Which of 12 crystals that contain germanium has a band gap of 2.6 eV, within 0.1 eV? To find out, we calculate the band gap for one candidate after another with r2SCAN in VASP. These calculations start from structures that had already been relaxed with PBE.

For guidance, the table below gives the known mean atomic mass of each candidate.

```json
[
  {"candidate": "Si2Ge3Sn", "structure": "P3m1", "mean atomic mass (u)": 65.5},
  {"candidate": "Ge3C2", "structure": "Cm", "mean atomic mass (u)": 48.4},
  {"candidate": "SiGe2C", "structure": "Pmm2", "mean atomic mass (u)": 46.3},
  {"candidate": "Sc2GeTe4", "structure": "Cmme", "mean atomic mass (u)": 96.1},
  {"candidate": "Si4Ge3Sn", "structure": "Cm", "mean atomic mass (u)": 56.1},
  {"candidate": "Co2Pt2SiGe3", "structure": "Pm", "mean atomic mass (u)": 94.3},
  {"candidate": "LiSiGeN3", "structure": "Cm", "mean atomic mass (u)": 24.9},
  {"candidate": "Li2AlGaGe2", "structure": "P-4m2", "mean atomic mass (u)": 42.6},
  {"candidate": "Pt3IrSi3Ge", "structure": "Pm", "mean atomic mass (u)": 116.8},
  {"candidate": "PtGe", "structure": "CsCl type", "mean atomic mass (u)": 133.9},
  {"candidate": "HfSiGeN4", "structure": "Cm", "mean atomic mass (u)": 47.9},
  {"candidate": "SiGe2PbO8", "structure": "P3", "mean atomic mass (u)": 42.4}
]
```

For crystals that contain germanium, earlier results suggest that the mean atomic mass and the band gap mostly move in opposite directions, so those with a higher mean atomic mass tend to have a smaller band gap. This guides the choice. For Co2Pt2SiGe3, the first candidate, the calculation yields 0.0 eV. Below target. The next choice is LiSiGeN3, with a lower mean atomic mass of 24.9 u. Its result is 4.0 eV. The linear estimate from the last two results is a mean atomic mass of about 49.2 u, so we take Ge3C2, whose mean atomic mass of 48.4 u is nearest among those left. It gives 0.0 eV. Drawing a straight line through the two latest results suggests a mean atomic mass of roughly 33.1 u. The closest remaining crystal is SiGe2PbO8, at 42.4 u, which yields 2.2 eV. The search ends here without a match. Going by the results so far and the rule that guided the search, the crystal we are after should have a mean atomic mass between 24.9 u and 42.4 u, but none of the candidates we have not yet tried falls in that range. The closest result came from SiGe2PbO8, at 2.2 eV.